Sought here is the share of Sc replaced by Y that gives Sc3Ga2InN6 (Cm) a lattice parameter c of 5.5697 Å within 0.0400 Å. The values come from r2SCAN in the unnamed plane-wave code. Sampling is restricted to 0, 33.3, 66.7 and 100 %, with nothing in between.

First run: 66.7 %, giving 5.7640 Å. One point cannot show which way lowers the value, so a second run is made at 0 %: 5.4655 Å. A straight line through the last two runs reaches the target at about 23 %. The nearest available setting, 33.3 %, gives 5.6623 Å. Outcome: no setting qualifies. The target, 5.5697 Å, sits between the results for the adjacent settings 0 % and 33.3 %, and both miss the tolerance. Best is 33.3 %, at 5.6623 Å. A linear estimate places the target near 18 %.